The question considered here is which biaxial strain in the (0001) plane gives Cd4Te3Se (P3m1) a density of 5.608 g/cm³, to within 0.010 g/cm³. It is answered with PBE calculations carried out in VASP 6.6.1. The set of settings at which calculations were possible is limited to -2, -1, 0, +1 and +2 %.

A first run is made at 0 %, giving 5.464 g/cm³. The value obtained so far is too low. Since stretching a crystal usually lowers its density, the next run uses -1 %, which gives 5.532 g/cm³. A straight line through the last two results reaches the target at about -2.1 %. The nearest available setting is -2 %, which gives 5.603 g/cm³. This lies within the tolerance around the target of 5.608 g/cm³, and the search ends after three runs.